We want to find the share of Ge replaced by Si at which LiFe6Ge4 (R-3m) has a lattice parameter a of 4.8582 Å, allowing 0.0050 Å either way. Each run is a calculation with PBEsol in GPAW 26.7.0. Runs are available at 0, 25, 50, 75 and 100 % and at no other settings.

We start at 50 % and get 4.9052 Å. The value is above the target, but a single run does not show the direction. A second run at 75 % gives 4.8721 Å. Since the last step helped but fell short, the next run is at 100 %, further along. It gives 4.8473 Å. The search ends without a match. The settings 75 % and 100 % sit next to each other, and the target of 4.8582 Å falls between their results, yet both miss the tolerance. Of the two, 100 % comes closest with 4.8473 Å. If we draw a straight line between the two results, it meets the target at roughly 89 %.